## Finding a target mean nearest-neighbour distance among crystals that contain arsenic

We look for a crystal with a mean nearest-neighbour distance of 2.401 Å, allowing 0.030 Å, among 10 crystals that contain arsenic. One candidate at a time is calculated with PBEsol in VASP. The mean atomic mass of each candidate is already known and is listed in the table below.

| candidate | mean atomic mass (u) |
|---|---|
| Ga3InAsP3 (Cm) | 61 |
| Ga2In2SbAs3 (Pmm2) | 89 |
| Sc3In2As3N8 (Pm) | 44 |
| CdSn2As2 (R-3m) | 100 |
| TlAsCl4 (Cmmm) | 70 |
| CsLa2AsC (P4mm) | 100 |
| BaCdAs2O7 (P-1) | 47 |
| SrPd2As2 (P4/nmm) | 90 |
| Sc4As3P (Pm-3m) | 54 |
| InAsP2 (Cm) | 63 |

To choose among the candidates, we use what earlier results for crystals that contain arsenic show: a higher mean atomic mass mostly comes with a larger mean nearest-neighbour distance.

We begin with Ga2In2SbAs3. Its mean nearest-neighbour distance comes out as 2.545 Å. The value is too high. A lower mean atomic mass should help, so TlAsCl4 (70 u) is next. Its result is 2.571 Å. The rule of thumb fails for TlAsCl4, whose result lies further from the target. Something besides the mean atomic mass plays a part, and the search continues. Since the result lies above the target, we turn to a crystal with a lower mean atomic mass. This is Ga3InAsP3, at 61 u, and it gives 2.384 Å. With this result the search is complete, and this is the crystal that was looked for.